Task: find the strain along [001] under uniaxial stress at which GaAlN2 (P-4m2) has a mean nearest-neighbour distance of 1.8992 Å ± 0.0007 Å, using LDA in Quantum ESPRESSO 7.5. Only -3, -1.5, 0, +1.5 and +3 % are available as settings for the runs.

The first run, at 0 %, gives 1.8947 Å. So far the result is too low, and stretching a crystal usually moves its atoms apart. The search therefore moves to +3 % and obtains 1.9013 Å.

The linear estimate from the last two runs is about +2.0 %, so the next run is at +1.5 %, the closest available setting: 1.8977 Å. The target 1.8992 Å is bracketed by the neighbouring settings +1.5 % and +3 %, but neither result is close enough, so the search stops without a hit. +1.5 % is closest at 1.8977 Å. Interpolating linearly yields about +2.1 %.